Value of pressure giving a required band gap for LiH3CO3 (Pna2_1)

For LiH3CO3 (Pna2_1), the pressure is varied until the band gap is 5.148 eV within 0.009 eV. All runs use PBE+D3 in CP2K 2026.2. All calculations used structures relaxed earlier with r2SCAN+D3(BJ). No settings other than 0, 1, 2 and 4 GPa are available for runs.

The search starts at 0 GPa, with a result of 5.334 eV. Because the first run, at the end of the range, already came out too high, the search moves to the remaining side and continues with 1 GPa: 5.290 eV. Taking the last two runs as a straight line, the target falls at about 4.2 GPa. The closest setting available, 4 GPa, yields 5.147 eV. That is close enough to the target, so the search stops here.

All runs described above are listed below in the order in which they were made.

```
pressure (GPa)  band gap (eV)
0                       5.334
1                       5.290
4                       5.147
```